The question is which pressure gives H5SeC9ClO (P-1) a minimum direct gap of 1.22 eV, within 0.01 eV. It was answered by calculations with r2SCAN+D3(BJ) in the unnamed code. Calculations are available only at the following settings: 0, 1, 2 and 4 GPa.

The first run, at 0 GPa, gives 1.30 eV. The first run sat at one end of the available settings and its value came out too high. That leaves only the settings on one side, so the next run uses 1 GPa, which gives 1.22 eV. That meets the target within the tolerance, which ends the search after two runs.